Goal: a mean nearest-neighbour distance of 2.8700 Å ± 0.0010 Å for GeSnPb6 (P-42m), by varying the biaxial strain in the (001) plane. Calculations: r2SCAN, the unnamed code. Only the settings -0.75, 0, +0.75 and +1.5 % are available for runs.

At +0.75 %: 2.8680 Å. The current value is too low. As stretching a crystal usually moves its atoms apart, +1.5 % is the setting to try next. It gives 2.8735 Å. Result: no setting found. 2.8700 Å falls between the values for +0.75 % and +1.5 %. Closest: +0.75 % (2.8680 Å). Straight-line estimate: about +1.02 %.